On the choice of share of Al replaced by Ga that gives AlCuO2 (P6_3/mmc) a desired lattice parameter c

For AlCuO2 (P6_3/mmc), the aim is to find the share of Al replaced by Ga at which the lattice parameter c comes to 11.28 Å within 0.01 Å. Calculations with PBEsol, carried out in VASP 6.6.1, settle the matter. Only the settings 0, 25, 50, 75 and 100 % are open to calculation, which means that the value in question has to be located within this fixed set.

The first run, at 25 %, gives 11.32 Å. The value is above the target, and a single run leaves open which way to go. A further run is therefore made at 0 %, with the result 11.28 Å. That is close enough to 11.28 Å, so no further run is needed.